### Finding a crystal with a chosen cohesive energy among crystals that contain magnesium

Among 11 crystals that contain magnesium, a crystal is sought whose cohesive energy is 5.01 eV/atom, within 0.09 eV/atom. Each candidate is calculated in turn with PBEsol, using VASP 6.6.1. Before these calculations, the structures were relaxed with r2SCAN, which is not the method used here.

The table below gives the known mean atomic mass of every candidate.

\begin{tabular}{lrr}
\hline
candidate & structure & mean atomic mass (u) \\
\hline
MgC2 & P4\_2/mnm & 16.1 \\
MgCN2 & R-3m & 16.1 \\
Mg2AsN3 & Cmc2\_1 & 27.6 \\
MgTe & NiAs type & 76.0 \\
CaMgC4 & Cmmm & 18.7 \\
MgSe & wurtzite & 51.6 \\
MgBeC4 & Cmmm & 13.6 \\
MgS & NiAs type & 28.2 \\
Mg2PN3 & Cmc2\_1 & 20.3 \\
MgP2O6 & C2/m & 20.2 \\
MgAs2O6 & C2/m & 30.0 \\
\hline
\end{tabular}

Within crystals that contain magnesium, earlier data show that crystals with a higher mean atomic mass mostly have a lower cohesive energy. This is used to direct the search.

The first candidate is MgP2O6, whose cohesive energy comes out as 5.53 eV/atom.

The value lies above the target. The next candidate has a higher mean atomic mass: MgAs2O6, at 30.0 u, which gives 4.69 eV/atom.

The last two results, joined by a straight line, point to a mean atomic mass near 26.3 u. The closest remaining candidate, Mg2AsN3 (27.6 u), gives 4.41 eV/atom.

The result for Mg2AsN3 moved away from the target, contrary to the rule of thumb. The mean atomic mass therefore does not decide the matter alone. The search continues. Since the result is too low, Mg2PN3 is chosen next for its lower mean atomic mass of 20.3 u. The result is 4.96 eV/atom.

This crystal is the one sought, and the search ends here.